Tuning the volume per atom of Sc2AlN3 (Immm) by biaxial strain in the (001) plane

Task: find the biaxial strain in the (001) plane at which Sc2AlN3 (Immm) has a volume per atom of 9.6 Å³ ± 0.1 Å³, using LDA in SIESTA. Only -3, -1.5, 0, +1.5 and +3 % are available as settings for the runs.

The run at 0 % comes first and returns 10.1 Å³. The value so far is too high. Since stretching a crystal usually gives it more volume, the next setting is −1.5 %, which gives 9.8 Å³. A straight line through the last two runs reaches the target near −2.5 %. The nearest available setting is −3 %, which gives 9.6 Å³. The result is close enough to 9.6 Å³, and the search ends here.